### Finding the biaxial strain in the (0001) plane that gives W2SeS3 (P-3m1) a set maximum zone-centre phonon frequency without LO shift

The maximum zone-centre phonon frequency without LO shift of W2SeS3 (P-3m1) depends on the biaxial strain in the (0001) plane. We look for the setting that gives 427 cm⁻¹, within 1 cm⁻¹. Each run uses PBE+D3(BJ) in the unnamed code. Only a fixed set of settings is available: -1.2, 0, +1.2 and +2.4 %.

The first run, at -1.2 %, gives 438 cm⁻¹.

The first run used a setting at one end of the range and gave a value that is too high. Only settings on one side remain. The next run therefore uses +1.2 %, which gives 427 cm⁻¹. This meets the target of 427 cm⁻¹. The search ends.